Calculations with PBEsol in VASP 6.6.1 were used to find the biaxial strain in the (0001) plane that brings the density of Zn2SeS (P3m1) to 4.67 g/cm³ within 0.01 g/cm³. The computed settings are restricted to 0, +1, +2 and +3 %.

A first run was made at 0 %. It gives 4.83 g/cm³. It is known that stretching a crystal usually lowers its density. As the value so far is too high, the next run used +2 % and yielded 4.69 g/cm³. The last step went in the right direction but not far enough, so the next run was made further on, at +3 %. It gives 4.63 g/cm³. Neither +2 % nor +3 %, which are neighbouring settings, gives a result within the tolerance of the target, although the target of 4.67 g/cm³ lies between their results. The closer of the two is +2 %, at 4.69 g/cm³. The target would be reached at about +2.3 % on a straight line between them.